Let me now determine at which biaxial strain in the (001) plane the volume per atom of KCu4S3 (P4/mmm) equals 17.411 Å³ to within 0.030 Å³. I calculate it with HSE03, running the unnamed code. I can only run the calculation at -2, -1, 0, +1 and +2 %, so I will restrict the search to these settings.

Starting at 0 %, I find 17.760 Å³. I have a value that is too high. Because stretching a crystal usually gives it more volume, the next setting to try is -1 %, and it yields 17.580 Å³. If the value changed linearly, the target would be reached at about -1.9 %. The closest available setting is -2 %. It gives 17.417 Å³. That meets the target 17.411 Å³ within the tolerance, and I stop.